Among 10 crystals of space group P-4m2, we are looking for a minimum optical phonon frequency of 32.8 cm⁻¹, within 4.0 cm⁻¹, calculating one candidate after another with PET-OMat-S in UPET. For each candidate, the bulk modulus is known from calculations done before. The values are:

| candidate | bulk modulus (GPa) |
|---|---|
| In3AgAs2Te2 | 41 |
| Mn3In2Re3C2 | 146 |
| PtSnS4 | 44 |
| Co2Ni3Cu3 | 179 |
| TiNbAl2Co4 | 176 |
| Ni2BiBr | 53 |
| Mg2Co3Ni3C2 | 182 |
| VGeSnC | 76 |
| Ni3Pt3Pb2 | 155 |
| Li2FeCoAs2 | 64 |

Earlier results for crystals of space group P-4m2 show that those with a higher bulk modulus mostly have a higher minimum optical phonon frequency. We use this to guide the choice.

1. The search opens with Co2Ni3Cu3. Its minimum optical phonon frequency is 134.6 cm⁻¹.
2. The result is above the target, so the next pick has a lower bulk modulus. That is PtSnS4, with 44 GPa, and it gives 49.9 cm⁻¹.
3. That is too high, so we moved to a crystal with a lower bulk modulus: In3AgAs2Te2, at 41 GPa. It gives 32.0 cm⁻¹.

With that, we have found the crystal we wanted, and no further candidates need checking.